## Screening crystals of space group Pa-3 for a chosen Young's modulus

There are 13 crystals of space group Pa-3 to choose from. We want a Young's modulus of 55 GPa, with a tolerance of 7 GPa. UPET computes one candidate at a time with PET-OMat-S. From earlier calculations we have the following formation energies.

| candidate | formation energy (eV/atom) |
|---|---|
| RuSe2 | -0.409 |
| PdP2 | -0.416 |
| NiAs2 | -0.241 |
| AlSb | -0.036 |
| MoTe2 | 0.128 |
| NiP2 | -0.396 |
| PdSe2 | -0.268 |
| PtAs2 | -0.515 |
| GaP | -0.254 |
| RuTe2 | -0.320 |
| PdTe2 | -0.312 |
| CoSb2 | -0.027 |
| PtP2 | -0.701 |

Among crystals of space group Pa-3, a higher formation energy mostly goes with a lower Young's modulus. Earlier results show this. We use it to pick the next candidate.

The first candidate is PdSe2. Its Young's modulus comes out as 35 GPa. This is too low. So a crystal with a lower formation energy comes next. That is RuTe2, with a formation energy of -0.320 eV/atom. It gives 185 GPa. Too high. The next candidate needs a higher formation energy. We take PdTe2, at -0.312 eV/atom. The result is 52 GPa. That is the crystal we wanted. The search took three runs.